This entry searches 12 crystals with the fcc structure for one with a Debye temperature of 402.4 K, within 10.0 K. Each candidate is calculated in turn with PBE in VASP 6.6.1. The table below lists the mean nearest-neighbour distance of each candidate, taken from earlier calculations.

| candidate | mean nearest-neighbour distance (Å) |
|---|---|
| La | 3.73 |
| Zr | 3.20 |
| Mg | 3.19 |
| Sc | 3.27 |
| Pm | 3.65 |
| Ag | 2.93 |
| Re | 2.77 |
| Tc | 2.74 |
| Au | 2.94 |
| Ti | 2.91 |
| Hf | 3.17 |
| Fe | 2.46 |

In earlier results for crystals with the fcc structure, the ones with a larger mean nearest-neighbour distance mostly had a lower Debye temperature. This serves as a guide for the search. Starting with Hf, the calculation gives 220.8 K. That is below the target. Next comes Tc, with a smaller mean nearest-neighbour distance of 2.74 Å, and it gives 481.5 K. Drawing a straight line through the two latest results, the target should lie near a mean nearest-neighbour distance of 2.87 Å. The closest remaining candidate is Ti (2.91 Å), which yields 365.5 K. The value falls short, so the search turns to Re, whose mean nearest-neighbour distance is smaller at 2.77 Å. Its result is 403.2 K. That is close enough to 402.4 K, which makes this the crystal the search was after.